Matching a required electron affinity within a set of single layers

Our goal is a crystal with an electron affinity of 2.152 eV, allowing 0.040 eV either way. There are 13 single layers to choose from, and each calculation, done with LDA in SIESTA 5.4.2, covers one of them. The structures used here were relaxed beforehand with PBE.

For each candidate, the band gap is known from earlier calculations and is shown in the table.

| candidate | band gap (eV) |
|---|---|
| Al4Ga2Se3S3 | 2.0 |
| Ga3TeSe2 | 1.5 |
| ZnPb2O3 | 2.1 |
| Al2SeS | 1.9 |
| Ga3TeSeS | 1.6 |
| Ga6Te2Se3S | 1.5 |
| Ga3TeS2 | 1.6 |
| Al2Ga4Se3S3 | 2.1 |
| WSeS | 1.6 |
| WMo2S6 | 1.6 |
| Bi2Sb2Te2SeS3 | 0.4 |
| WMoS4 | 1.7 |
| InS | 1.6 |

Among single layers, a larger band gap has mostly gone with a smaller electron affinity in earlier results, which tells us where to look.

The first candidate is WSeS. Its electron affinity comes out as 4.083 eV.

That's above the target. Next is ZnPb2O3, whose band gap is larger at 2.1 eV, and it gives 2.160 eV.

This crystal fits the target, and the search is done.